How to find the strain along [110] under uniaxial stress that gives CsCl (rock salt) a wanted uniaxial stress

Here we search for the strain along [110] under uniaxial stress that gives CsCl (rock salt) a uniaxial stress of 0.25 GPa, with a tolerance of 0.03 GPa, by running PBEsol calculations in Quantum ESPRESSO 7.5. Runs are available at -2, -1, +1 and +2 % and at no other settings.

The first run, at -1 %, gives -0.13 GPa.

It helps to recall that more stretching needs more tensile stress. With the value too low, this points us toward +2 %, which gives 0.25 GPa. This lies within the tolerance, so we are done.